Locating the strain along the line at right angles to a shortest lattice vector under uniaxial stress at which GeSb2Te3Se (single layer) attains a prescribed band gap

The question here is at which strain along the line at right angles to a shortest lattice vector under uniaxial stress the band gap of GeSb2Te3Se (single layer) reaches 0.551 eV, within 0.020 eV, and calculations with PBE in VASP are used to answer it. At our disposal are runs at the settings 0, +1.2, +2.4 and +3.6 % and at no others, and it is within this set that the answer has to be found.

A first calculation at 0 % yields 0.637 eV. The search began at an end of the available settings, where the result proved too high. With every remaining option on the opposite side, the natural next step was +1.2 %, and it produced 0.554 eV. The result falls within the tolerance of the target, and the search is complete after two runs.